Using PET-OMat-S in UPET 0.3.1, we look for the biaxial strain in the (10-10) plane at which BN (wurtzite) has a density of 3.39 g/cm³, give or take 0.01 g/cm³. The workflow supports runs at 0, +0.5, +1 and +1.5 % and at no other settings.

Our first run is at +1.5 % and gives 3.36 g/cm³. With the value too low at this point, the physics helps: stretching a crystal usually lowers its density. Following that, the next setting is +0.5 %, which gave 3.42 g/cm³.

From a straight line through the two latest points, the target should lie near +1.00 %. At +1 %, the nearest available setting, we get 3.39 g/cm³. This meets the target of 3.39 g/cm³ within the tolerance, so no further runs are needed.